Finding the pressure that gives W5Mo3 (P2) a chosen lattice parameter c

For W5Mo3 (P2), we look for the pressure at which the lattice parameter c equals 5.217 Å within 0.004 Å. Each run uses r2SCAN in GPAW 26.7.0. The calculations cover only the settings 0, 4, 8, 12 and 16 GPa.

We begin at 12 GPa and obtain 5.183 Å. So far the value is too low. Given that pressure usually shortens the lattice parameters, the search turns to 4 GPa, where the calculation yields 5.226 Å. With the target enclosed by the runs at 4 GPa and 12 GPa, we choose 8 GPa in between. It yields 5.204 Å. Both 4 GPa and 8 GPa, two adjacent settings, miss the tolerance, although their results enclose the target 5.217 Å. The best available choice is 4 GPa, with 5.226 Å. Linear interpolation between the two results gives about 5.6 GPa as the point where the target lies.